At which pressure does Si2Ge5Sn (R3m) reach a lattice parameter c of 39.8779 Å, within 0.0300 Å? We settle this with GFN1-xTB calculations done in tblite. The setup allows runs at 0, 1.5, 3 and 4.5 GPa only, and nothing in between.

At 0 GPa, the starting point, the result is 40.1323 Å.

Our current value was too high. Physics helps here: pressure usually shortens the lattice parameters. That fixes the side of the next setting, 3 GPa, and the run there gave 39.6879 Å.

A linear estimate from the two most recent runs gives about 1.7 GPa. The nearest available setting is 1.5 GPa, which yields 39.8969 Å.

This lies close enough to the target value of 39.8779 Å, so no further runs are needed.